**Adjustment of pressure to a target change in volume per atom in Mg2Zn5O7 (R3m)**

We determine the pressure for which the change in volume per atom of Mg2Zn5O7 (R3m) comes to −8.6 %, within 0.3 %, by a sequence of calculations with r2SCAN in VASP. At settings other than 4, 8, 12 and 16 GPa, no runs could be done.

At 8 GPa, the first calculation yields −4.8 %.

As the value is too high and its dependence on the setting is not yet known, a second calculation is performed at 4 GPa. It yields −2.6 %.

By a linear estimate based on the last two runs, the target lies at about 14.9 GPa. The next run is therefore at 16 GPa, with the result −8.7 %.

With this value the tolerance is met, and the search is complete.

The following table records each run in the sequence in which it was made.

| pressure (GPa) | change in volume (%) |
|---|---|
| 8 | −4.8 |
| 4 | −2.6 |
| 16 | −8.7 |